Target: a lattice parameter b of 3.233 Å for HfC (rock salt), within 0.008 Å, to be reached by adjusting the share of Hf replaced by Nb. Runs use PBEsol in VASP 6.6.1. Runs are possible only at 0, 33.3, 66.7 and 100 %.

The first run, at 33.3 %, gives 3.218 Å. The result lies below the target, so a second run at 100 % is needed to find the direction. It gives 3.144 Å. The last step went the wrong way, so the next run is at 0 %, on the other side. It gives 3.257 Å. Neither 0 % nor 33.3 % is within the tolerance, although 3.233 Å falls between their results and no available setting lies between them. Best: 33.3 %, 3.218 Å. Interpolating linearly gives about 20 %.